To find a crystal with a Debye temperature of 216.58 K, within 10.00 K, candidates from a set of 13 crystals that contain arsenic are calculated one by one. The calculations use PBE in CP2K. The following table collects the mean nearest-neighbour distance of the candidates, as found in earlier calculations.

| candidate | structure | mean nearest-neighbour distance (Å) |
|---|---|---|
| Al4SbAs2P | I-42m | 2.459 |
| Y4As2Se3 | P-6m2 | 2.844 |
| CdAs2O6 | P-31m | 1.934 |
| GaIn2As2P | Imm2 | 2.556 |
| GaIn2Sb2As | Imm2 | 2.666 |
| Al4SbAs3 | P-43m | 2.525 |
| CdSiAs2 | I-42d | 2.472 |
| CdSnAs2 | I-42d | 2.681 |
| AlGaSbAs | Pmm2 | 2.566 |
| Al4Sb3As | P-43m | 2.599 |
| Al2In2Sb3As | Cmm2 | 2.657 |
| Al3AsP2 | I-4m2 | 2.408 |
| Al2GaAsP2 | Imm2 | 2.402 |

Among crystals that contain arsenic, earlier results suggest that the Debye temperature mostly falls as the mean nearest-neighbour distance rises. The search uses this to choose the next candidate.

1. CdSiAs2 is calculated first, with a result of 287.38 K.
2. To bring the result down, the search picks a crystal with a larger mean nearest-neighbour distance: Al2In2Sb3As (2.657 Å). It gives 240.55 K.
3. Drawing a straight line through the last two points gives a mean nearest-neighbour distance of roughly 2.752 Å for the target, and the nearest remaining candidate, CdSnAs2 (2.681 Å), yields 218.79 K.

It matches the target of 216.58 K, so the search ends here.